## Searching crystals of space group P-3m1 that contain mercury for a wanted volume per atom

Question: which of 11 crystals of space group P-3m1 that contain mercury reaches a volume per atom of 20.5 Å³, to within 0.6 Å³? Candidates are run one after another with PBE in the unnamed plane-wave code. For each candidate, the mean atomic mass is already available:

```
candidate	mean atomic mass (u)
Cd2HgO3	78.9
Hg2S3	99.5
Hg2Te3	156.8
Hg2Se	160.1
Hg	200.6
Hg3F2	128.0
AlHgSe2	96.4
TlHg3S2	145.0
TaHg	190.8
Cd2HgTe3	134.7
Cd5HgO6	71.6
```

Among crystals of space group P-3m1 that contain mercury, a higher mean atomic mass has mostly gone with a larger volume per atom in earlier results, and the search uses that as a guide.

1. First up is Hg. Its volume per atom comes out at 32.7 Å³.
2. Too high. We move to a lower mean atomic mass and try Hg3F2 (128.0 u), which gives 20.0 Å³.

This is the crystal the search was after, found after two runs.